Which strain along [100] under uniaxial stress brings CoNi2Si6 (Immm) to the desired uniaxial stress

For CoNi2Si6 (Immm), the aim was to find the strain along [100] under uniaxial stress at which the uniaxial stress reaches 2.771 GPa, to within 0.500 GPa. The calculations were made with MACE-MPA-0 in MACE. Please keep in mind that the runs are restricted to -3, -1.5, +1.5 and +3 %.

At +3 %, the first calculation gave 4.982 GPa.

With the result too high, I relied on the fact that more stretching needs more tensile stress. That points towards +1.5 %, which gave 2.558 GPa. With this result the target is met within the tolerance, after two runs.